The task was to find which of 11 crystals that contain zinc has a Fermi velocity of 5.95 ×10⁵ m/s, within 0.20 ×10⁵ m/s. The Fermi velocity was calculated for one candidate at a time with SCAN in GPAW. The structures were not relaxed in these runs. They had been relaxed earlier with r2SCAN.

For all candidates, the mean atomic mass was available beforehand, as listed below.

```
candidate              mean atomic mass (u)
ZnPbSeS (P4/mmm)                         96
ZnPtSi (half-Heusler)                    96
ZnPbSe2 (P4mm)                          108
ZnAl (Fd-3m)                             46
ZnCdTe2 (P4/mmm)                        108
ZnGeTe2 (P4/mmm)                         98
ZnHgSeS (P4/mmm)                         94
ZnPbTeS (P4/mmm)                        108
ZnPbTe2 (R-3m)                          132
ZnTe (rock salt)                         96
HgZnTe2 (P4/mmm)                        130
```

For crystals that contain zinc, earlier results indicated that the Fermi velocity was mostly lower where the mean atomic mass was higher. The search made use of this.

The initial candidate, ZnPtSi, yielded a Fermi velocity of 10.51 ×10⁵ m/s.

Since the value exceeded the target, ZnPbTe2 was chosen for its higher mean atomic mass of 132 u. The result was 5.91 ×10⁵ m/s.

The requirement was met, and no further crystals were examined.